For InTe (P-6m2), a density of 5.821 g/cm³ is targeted, with a tolerance of 0.010 g/cm³. The biaxial strain in the (0001) plane is varied, and each setting is calculated with PBE+D3(BJ) in VASP. The search is restricted to -1.5, -0.75, 0, +0.75 and +1.5 %, since runs are possible at these settings alone.

A first calculation is made at 0 %. It yields 5.717 g/cm³. It is known that stretching a crystal usually lowers its density. With the current value too low, this fixes the side on which the next setting lies. The run at -1.5 % gave 5.828 g/cm³.

This result lies within the tolerance, so the search ends here. An interpolation between the runs places the exact value of 5.821 g/cm³ at about -1.405 %.